### Searching crystals of four elements for a wanted formation energy

The task is to find a crystal with a formation energy of -0.92 eV/atom among 11 crystals of four elements. A result within 0.05 eV/atom counts. We run optB86b-vdW in VASP 6.6.1, one candidate at a time.

To guide the choice, we use the mean atomic mass. It is known for all candidates, as listed below.

| candidate | mean atomic mass (u) |
|---|---|
| GeSb2Te2Se2 (R3m) | 104.18 |
| TiSiN2O (Cc) | 23.99 |
| CdSn3Pb2Te6 (P4/mmm) | 137.38 |
| MnFeNi2Ge2 (P-3m1) | 62.24 |
| TaWMoN3 (P3m1) | 83.79 |
| MgSiAsP (I2_12_12_1) | 39.57 |
| ZrTiSn2S8 (C2/m) | 52.75 |
| NiCuPdSn (Pmmm) | 86.84 |
| ZnCrFeNi (P4mm) | 57.98 |
| WMoTe2S2 (P3m1) | 99.85 |
| InCoAgPd (P3m1) | 97.01 |

For crystals of four elements, past results show a trend. When the mean atomic mass is higher, the formation energy is mostly higher as well. We let this guide the search. First up: GeSb2Te2Se2. We get a formation energy of -0.18 eV/atom. Since the value exceeds the target, the next candidate should have a lower mean atomic mass. This is MnFeNi2Ge2, at 62.24 u, which yields -0.20 eV/atom. Too high, so the next pick has a lower mean atomic mass. That is MgSiAsP, at 39.57 u, and it comes out at -0.37 eV/atom. Above the target, so the next candidate should have a lower mean atomic mass. TiSiN2O, at 23.99 u, gives -1.81 eV/atom. After four runs, the search stops here. The results so far and the search rule point to a mean atomic mass between 23.99 u and 39.57 u. None of the untried candidates has a value in that range. The closest result was that of MgSiAsP, at -0.37 eV/atom.